This search concerns 9 crystals of two elements, of which one with a longitudinal speed of sound within 0.07 km/s of 4.64 km/s is to be found. Each candidate is evaluated separately in SIESTA 5.4.2 with optB88-vdW.

Values of volume per atom from earlier calculations are given for all candidates in the following table.

```
candidate    structure  volume per atom (Å³)
CdS        zinc blende                26.062
TiZn3       Cu3Au type                14.833
TiPt3       Cu3Au type                15.438
LaMg         CsCl type                30.686
NaBi            P4/mmm                29.071
ZnO          rock salt                 9.947
TiPd3       Cu3Au type                15.076
CdS          rock salt                20.900
NaCu2      cubic Laves                15.508
```

Earlier results for crystals of two elements show that those with a larger volume per atom mostly have a lower longitudinal speed of sound. This is used to guide the choice of candidates.

1. The search begins with LaMg, giving 3.79 km/s.
2. To bring the value up, the next pick had a smaller volume per atom. It was NaBi, whose volume per atom was 29.071 Å³, and the result was 2.73 km/s.
3. The result for NaBi moved away from the target, contrary to the rule of thumb, so the volume per atom is evidently not the only factor. The search continues. Being below the target, the result points to a smaller volume per atom. For NaCu2 (volume per atom 15.508 Å³), the calculation gave 4.67 km/s.

The target of 4.64 km/s is thereby met within the tolerance, and this crystal is identified as the one sought.